The question here is at which pressure the density of states near the Fermi level of NiPtRu2 (P2/m) comes within 0.004 states/eV per atom of 1.379 states/eV per atom. I answered it with r2SCAN calculations in Quantum ESPRESSO 7.5. The structures used here were relaxed beforehand with PBE. My runs can be set up at 0, 3, 6 and 12 GPa and nowhere else.

At 0 GPa, the first run gives 1.464 states/eV per atom. The first run was at an extreme setting and gave a value that was too high. Only settings on one side of it remain, so I continued with 6 GPa, which gives 1.420 states/eV per atom. A straight line through the last two runs reaches the target at about 11.6 GPa. The nearest setting available is 12 GPa, which gives 1.381 states/eV per atom. This is within the tolerance, so I ended the search here.

The table below records every run, in the order in which I performed them.

```
pressure (GPa)  DOS within 0.2 eV of the Fermi level (states/eV per atom)
0                                                                   1.464
6                                                                   1.420
12                                                                  1.381
```